Which of 12 point defects in crystals that contain copper has a substitution energy of -0.88 eV, within 0.20 eV? We calculated the substitution energy with r2SCAN in the unnamed code, one candidate at a time.

The following table gives the change in volume per atom of the candidates, taken from earlier calculations.

| candidate | crystal structure | defect | change in volume (%) |
|---|---|---|---|
| SrCu4As2 | R-3m | S-doped, cell of 28 atoms | -0.61 |
| Cu3PSe4 | I-42m | Si-doped, cell of 32 atoms | 0.09 |
| Cu2GeS3 | Imm2 | Si-doped, cell of 30 atoms | -0.89 |
| Cu3Pt | Cu3Au type | Zn-doped, cell of 32 atoms | -0.55 |
| InCuO2 | R-3m | P-doped, cell of 28 atoms | 4.62 |
| GaCuSe2 | P-4m2 | Zn-doped, cell of 32 atoms | -0.20 |
| MgCu2O3 | Pmmn | N-doped, cell of 48 atoms | -0.15 |
| Al6CuIrMo | I4mm | Li-doped, cell of 36 atoms | 0.94 |
| ZnCu2GeSe4 | I-42m | In-doped, cell of 32 atoms | 2.62 |
| LaCu7O12 | Im-3 | Cd-doped, cell of 40 atoms | 3.27 |
| CdCu2SnTe2Se2 | Fmm2 | I-doped, cell of 32 atoms | 1.14 |
| Al4CuIr | R-3m | Ag-doped, cell of 24 atoms | 1.32 |

The choice of candidates was guided by earlier results for point defects in crystals that contain copper, in which a larger change in volume per atom mostly goes with a higher substitution energy. We began with P-doped InCuO2, for which the substitution energy is 4.82 eV. To lower the result, we selected a crystal with a smaller change in volume per atom: S-doped SrCu4As2, at -0.61 %. Its calculation yields -0.28 eV. The value lies above the target. The next candidate, Si-doped Cu2GeS3, has a smaller change in volume per atom of -0.89 % and gives -0.80 eV. As this value matches the target within the tolerance, the search ends with this crystal, after three runs in total.